## Biaxial strain in the (10-10) plane required for a target density in MoN (NiAs type)

Calculations with PBEsol in VASP are used to find the biaxial strain in the (10-10) plane at which MoN (NiAs type) has a density of 9.596 g/cm³, within 0.010 g/cm³. Runs are possible only at the following settings: -2.4, -1.6, -0.8 and 0 %.

At 0 %, a value of 9.322 g/cm³ is obtained in the first run. The value obtained so far is too low. Since stretching a crystal usually lowers its density, −1.6 % was run next, and 9.511 g/cm³ was obtained. The last two runs, joined by a straight line, point to about −2.32 %. The nearest setting that can be used is −2.4 %, where 9.602 g/cm³ is found. With this, 9.596 g/cm³ is reached within the tolerance, and no further setting is tried.